Search among crystals that contain aluminium for a given minimum direct gap

Question: which of 14 crystals that contain aluminium has a minimum direct gap of 2.15 eV, within 0.05 eV? The minimum direct gap is calculated with r2SCAN in GPAW, one candidate at a time. Lattice parameters and atomic positions come from an earlier relaxation with LDA. Each candidate is listed with its mean atomic mass, which is already known.

```
candidate	mean atomic mass (u)
Al4AsP3 (Amm2)	34.47
YScAlN3 (P3m1)	33.81
Al2SbAs (P-4m2)	62.66
Al2In2SbAs3 (Pm)	78.77
Al2CoO4 (spinel)	25.27
AlGa2InS6 (R3)	47.36
Al5BPN5 (P3m1)	20.56
NbAlO4 (Cmmm)	30.65
ScAl2InN4 (P3m1)	33.72
AlGaIn4N6 (P3m1)	53.34
AlGa2InO6 (R3)	37.72
LuAlGa2S6 (R3)	53.38
Al2In2As3P (Pm)	67.42
Al2AsP (Pmn2_1)	39.96
```

In earlier results for crystals that contain aluminium, mean atomic mass and minimum direct gap mostly move in opposite directions, with a higher mean atomic mass corresponding to a smaller minimum direct gap. Candidates are chosen accordingly.

Run 1: ScAl2InN4, minimum direct gap 2.06 eV.

This is too low, so a crystal with a lower mean atomic mass is next: NbAlO4, with a mean atomic mass of 30.65 u. It gives 1.93 eV.

The rule fails for NbAlO4, whose result is further from the target. The mean atomic mass is not all that counts. Since the result falls short of the target, the search turns to Al2CoO4, whose mean atomic mass is lower, at 25.27 u. Its result is 2.16 eV.

This meets the target within the tolerance, and the search among the crystals ends here.